Among 13 crystals of space group C2/m, we search for one with a shear modulus of 104.9 GPa, within 5.0 GPa, calculating each candidate in turn with PET-OMAD-S+D3(BJ) in UPET.

The table below shows the volume per atom of every candidate, taken from earlier calculations.

| candidate | volume per atom (Å³) |
|---|---|
| Li5AgCl6 | 16.2 |
| Zn3Bi2S2Cl8 | 22.4 |
| Mg3Bi2S2Cl8 | 23.0 |
| ScGa2In3N6 | 11.1 |
| Sc2AlInN4 | 10.6 |
| Y5InN6 | 13.7 |
| Cd3Bi2S2Cl8 | 24.6 |
| Bi4Te3S3 | 28.5 |
| Sc5AlN6 | 10.4 |
| BiSbTeSe2 | 27.3 |
| Y2Sc3AlN6 | 11.5 |
| Sb4Te3Se3 | 27.2 |
| Y2Sc3GaN6 | 11.7 |

Earlier results for crystals of space group C2/m show that those with a larger volume per atom mostly have a lower shear modulus. This trend guides the choice of candidates.

We begin with Sb4Te3Se3, which gives 21.5 GPa.

The result falls short. The next candidate, Li5AgCl6, has a smaller volume per atom of 16.2 Å³ and yields 22.2 GPa.

Since the value lies below the target, we choose Sc5AlN6 for its smaller volume per atom, 10.4 Å³. Its result is 169.0 GPa.

A straight line through the last two results puts the target at a volume per atom of about 12.9 Å³. Of the remaining candidates, Y5InN6 comes nearest with 13.7 Å³, and it gives 108.9 GPa.

That matches the target of 104.9 GPa, and the search ends after four runs.